Here it is shown how one of 12 films with (111) faces can be found with a work function within 0.10 eV of 4.09 eV. Each calculation is made with PBE in VASP 6.6.1 and covers a single candidate. Earlier calculations have provided the mean nearest-neighbour distance of all candidates. They are collected in the following table.

| candidate | crystal structure | film | mean nearest-neighbour distance (Å) |
|---|---|---|---|
| Fe4Ni(111) | – | 8 Å, Ni at the surface | 2.3918 |
| La9Mg2In(111) | – | 9 Å, Mg at the surface | 3.4648 |
| Cu3Pt(111) | Cu3Au type | 10.8 Å | 2.6121 |
| Pd3Sn(111) | Cu3Au type | 11.7 Å | 2.8264 |
| TeS3(111) | Im-3m | 4.8 Å | 2.5717 |
| Fe5Ni9Pt6(111) | – | 10 Å, Pt at the surface | 2.4949 |
| Fe3Pt2Os3(111) | – | 9 Å, Os at the surface | 2.5683 |
| Pd(111) | fcc | 20.5 Å | 2.7842 |
| ZnAl3(111) | Cu3Au type | 13.9 Å | 2.8285 |
| Co(111) | Fd-3m | 9.4 Å | 2.3803 |
| La3Sn(111) | Cu3Au type | 8.7 Å | 3.4167 |
| Ir(111) | fcc | 4.5 Å | 2.6725 |

Among films with (111) faces, a larger mean nearest-neighbour distance has mostly been found together with a smaller work function in earlier results. The search is guided by this rule. To begin with, the work function of Fe3Pt2Os3(111) is calculated. It is 5.46 eV. This result is too high, so a crystal with a larger mean nearest-neighbour distance is chosen next: ZnAl3(111), whose mean nearest-neighbour distance is 2.8285 Å. It gives 4.09 eV. The crystal that was sought has thus been found.